# Strain along [010] under uniaxial stress needed for a chosen density in NiPd2Pt5Si8 (Pm)

This entry tracks a search for the strain along [010] under uniaxial stress that brings the density of NiPd2Pt5Si8 (Pm) to 10.199 g/cm³, within 0.005 g/cm³, using PET-OMat-S calculations in UPET 0.3.1. Bear in mind that we can only look at -1.2, 0, +1.2 and +2.4 %, since those are the settings for which runs can be done here.

A first calculation at +1.2 % yields 10.234 g/cm³. The value so far is too high. Since stretching a crystal usually lowers its density, the next setting to try is +2.4 %, which gives 10.202 g/cm³. That meets the target within the tolerance, which ends the search after two runs.